We want the pressure at which MgZnSn2O4 (P4/nmm) has a band gap of 1.58 eV, give or take 0.03 eV, and find it with HSEsol in VASP. Structures were not relaxed in these runs but taken from a prior relaxation with PBE+D3(BJ). Only the settings 0, 1, 2, 3 and 4 GPa are available for runs.

We start at 0 GPa, which gives 2.13 eV. The first run used the setting at one end of the range, and its value came out too high. That leaves only the settings on one side, so 1 GPa is tried next. It gives 1.95 eV. From a straight line through the last two runs, the target should lie near 3.1 GPa. A run at 3 GPa, the nearest setting on offer, gives 1.71 eV. A linear estimate from the last two runs gives about 4.1 GPa. The nearest setting we can use is 4 GPa, and it yields 1.60 eV. This meets the target of 1.58 eV within the tolerance, so no further runs are needed.